**Searching crystals that contain indium for a set electronic permittivity**

The task was to find, among 10 crystals that contain indium, one whose electronic permittivity was 8.598 within 0.200. Candidates were calculated one at a time with PBEsol in the unnamed code. Values of band gap for all candidates were already available from earlier calculations:

```
candidate,band gap (eV)
Zn2GaIn3O8 (R-3m),1.40
In2SiGeO7 (Cm),2.47
Al2InP3 (P3m1),1.17
KIn2Cl3 (Immm),2.00
Sc3GaInN5 (R3m),1.06
Sc2AlIn2N5 (R-3m),1.35
ZrIn2F6 (C2/m),2.66
YAl2InO6 (Cm),2.64
ZnAlInO4 (Imma),2.13
ScAl2InN4 (P3m1),1.56
```

Earlier results for crystals that contain indium showed that those with a larger band gap mostly had a lower electronic permittivity, and this guided the choice.

The search began with Zn2GaIn3O8, at 4.699.

The result was below the target, so Sc3GaInN5 came next, at a smaller band gap of 1.06 eV. It gave 9.405.

A straight line through the last two results put the target at a band gap of about 1.12 eV. Of those left, Al2InP3 came nearest, at 1.17 eV, and gave 9.042.

Following a straight line through the last two points to a band gap of about 1.30 eV, we chose Sc2AlIn2N5 (R-3m) (1.35 eV). The result was 8.898.

The results from four runs and the search rule narrowed the band gap of the wanted crystal to between 1.35 eV and 1.40 eV. No untried candidate fell inside those bounds, so the search ended without a find. The closest value obtained was 8.898, for Sc2AlIn2N5 (R-3m).